Adjusting the film height of ReWO6 (single layer) by varying the biaxial strain in its plane

We look for the biaxial strain in its plane that brings the film height of ReWO6 (single layer) to 6.14 Å within 0.01 Å, calculating with PBE in the unnamed code. Within this protocol, a run can be made at each of 0, +1.2, +2.4 and +4.8 %, and at no setting outside this list.

A first calculation at 0 % returns 6.36 Å. The value obtained at the extreme setting used first is too high. This leaves only the settings on one side to be examined, beginning with +1.2 %, for which the calculation gives 6.29 Å. The last two runs, joined by a straight line, point to roughly +3.8 %. The closest setting that can be used is +4.8 %, and it yields 6.14 Å. With this the target of 6.14 Å is met within the tolerance, and the search is complete.